**A chosen shear modulus sought among crystals that contain germanium**

For 13 crystals that contain germanium, the aim was to find one with a shear modulus of 31.7 GPa, within 4.0 GPa. The shear modulus was obtained one candidate at a time, with SevenNet-0 in SevenNet.

For each candidate the mean nearest-neighbour distance was known beforehand from earlier calculations, as shown in the following table.

| candidate | mean nearest-neighbour distance (Å) |
|---|---|
| Co2Ni2Si3Ge (Pm) | 2.3145 |
| Si2GeSnO8 (C2/m) | 1.8413 |
| Hf3Ge3N8 (R3) | 1.9077 |
| K2BaGeO4 (I-4) | 2.1254 |
| Ni2SiGe (P2_1) | 2.3921 |
| Hf2SiGeO8 (C2/m) | 1.8789 |
| Ge3Sn3N8 (Cc) | 1.9099 |
| Mg2SiGeN4 (Pc) | 1.8699 |
| Ni8SiGe7 (Pm) | 2.3611 |
| BaAuSi2Ge (I4mm) | 2.7348 |
| CoPdGe (P4/nmm) | 2.3968 |
| Ni4Pt4Si7Ge (Pm) | 2.3648 |
| MgGeO3 (Pnma) | 1.9486 |

The candidates were chosen with the help of earlier results for crystals that contain germanium, in which a larger mean nearest-neighbour distance mostly goes together with a lower shear modulus. For Si2GeSnO8, the first candidate, the shear modulus came out as 132.6 GPa. Too high a result was obtained, and the next candidate, BaAuSi2Ge, was picked for its larger mean nearest-neighbour distance of 2.7348 Å. Its result is 12.8 GPa. Too low a result was obtained, and the next candidate, CoPdGe, was picked for its smaller mean nearest-neighbour distance of 2.3968 Å. Its result is 31.4 GPa. The tolerance is met, so this is the crystal that was being looked for.